**Finding the wanted density among crystals that contain carbon**

The task is to find, among 12 crystals that contain carbon, one whose density is 15.036 g/cm³, within 0.400 g/cm³. I calculate candidates one by one with r2SCAN in VASP. For each candidate, the mean atomic mass is already known. The table gives it.

```
candidate	mean atomic mass (u)
SrGeCO (P3m1)	47
NbC (rock salt)	52
ZrSi2Ge2C (Imm2)	51
MgSb2C2 (P-3m1)	58
TiTa2W2C5 (Imm2)	84
Hf2Ti2NbC4N (Imm2)	61
Ta3W2C5 (R-3m)	97
SiC3 (P3m1)	16
Hf2Si3C5 (P3m1)	50
TiNbCN (P4mm)	42
SiC (Pmm2)	20
SiSnPbC (Pmm2)	92
```

Among crystals that contain carbon, a higher mean atomic mass mostly goes with a higher density, according to earlier results. That guides which candidate I try.

For TiTa2W2C5, the first candidate, the density comes out at 13.065 g/cm³. The value is too low. Next is Ta3W2C5, with a higher mean atomic mass of 97 u, and it gives 14.847 g/cm³. This meets the target 15.036 g/cm³ within the tolerance, and the search ends with this crystal.